### Searching point defects in crystals that contain arsenic for a target change in volume per atom

Among 13 point defects in crystals that contain arsenic, one with a change in volume per atom of 1.136 % is sought, within 0.100 %. The candidates are calculated one by one with PBEsol in VASP.

Earlier calculations give the distance to the site's neighbours for every candidate. They are listed here.

\begin{tabular}{lrrr}
\hline
candidate & crystal structure & defect & mean distance to neighbours (Å) \\
\hline
CaLi2ZrAs4 & P4mm & 25\% Mg & 2.66 \\
YCuAs2 & P4/nmm & P-doped, cell of 32 atoms & 2.38 \\
TiCu4As2P2 & P4/mmm & S-doped, cell of 36 atoms & 2.48 \\
AlGaInAs3 & P3m1 & 25\% Zn & 2.46 \\
In3Sb2As & P3m1 & 16.7\% Pb & 2.82 \\
AlGa3SbAs3 & Amm2 & Pb-doped, cell of 32 atoms & 2.78 \\
Ga3In2SbAs4 & R3m & 16.7\% Cd & 2.59 \\
AlGaSbAs & P3m1 & Zn-doped, cell of 48 atoms & 2.53 \\
AlTlAsP & P3m1 & Pb-doped, cell of 36 atoms & 2.68 \\
AlIn2AsP2 & I-4m2 & S-doped, cell of 30 atoms & 2.61 \\
In2SbAs & P-4m2 & 12.5\% Zn & 2.56 \\
SrCu4As2 & R-3m & K-doped, cell of 28 atoms & 3.35 \\
AlInAsP & R3m & 25\% Sn & 2.68 \\
\hline
\end{tabular}

Candidates are chosen with one trend in mind. In earlier results for point defects in crystals that contain arsenic, those with a larger distance to the site's neighbours mostly show a larger change in volume per atom. Candidate one is In2SbAs with 12.5% Zn. Its calculated change in volume per atom is -3.451 %. The value is too low. The next crystal, K-doped SrCu4As2, has a larger distance to the site's neighbours of 3.35 Å. The result is 1.097 %. This crystal reaches 1.136 % within the tolerance. The search stops here.